### Finding a suitable density among crystals of two elements

The question addressed here is which of 10 crystals of two elements reaches a density of 3.6 g/cm³, allowing a deviation of 0.2 g/cm³. Candidates were calculated singly with PBE+D2 in Quantum ESPRESSO 7.5. For every candidate, the mean atomic mass is known beforehand and given below.

```
candidate	mean atomic mass (u)
BP (zinc blende)	21
BN (zinc blende)	12
ZrSi (P6_3/mmc)	60
NaCl (P6_3/mmc)	29
NiPd (WC type)	83
Si5Ge3 (P-43m)	45
Cr2Te3 (R-3)	97
SiO2 (P6_222)	20
SbTe (P6_3/mmc)	125
MoSe2 (P6_3/mmc)	85
```

In earlier results for crystals of two elements, crystals with a higher mean atomic mass have mostly shown a higher density. This observation is used to choose among the candidates.

The value obtained for SbTe, the starting candidate, is 5.5 g/cm³. The next candidate is Cr2Te3, selected for its lower mean atomic mass of 97 u, since the previous value was too high. Its result is 6.5 g/cm³. Contrary to the rule of thumb, the result for Cr2Te3 moved away from the target, so the mean atomic mass is evidently not the only factor. The search continues. To lower the result, a candidate with a lower mean atomic mass is needed. ZrSi, at 60 u, gives 4.2 g/cm³. Linear estimate from the last two points: target at a mean atomic mass of about 50 u. Closest remaining candidate: Si5Ge3, at 45 u. Result: 3.6 g/cm³. This is the crystal that was looked for, and the search concludes after four runs.